## Change in volume per atom of BaPbNCl (Pmm2) as a function of pressure

For BaPbNCl (Pmm2), the change in volume per atom is to be brought to −9.6 %, within 0.4 %, by choice of pressure. Each run is a calculation with PBEsol in the unnamed code. The calculations are restricted to the settings 1.5, 3, 4.5 and 6 GPa.

The first run, at 1.5 GPa, gives −3.8 %. The first run used a setting at one end of the range, and its value was too high. Only settings on one side remain, so the next run uses 4.5 GPa. It gives −9.6 %. This meets the target −9.6 % within the tolerance. The search ends, having taken two runs.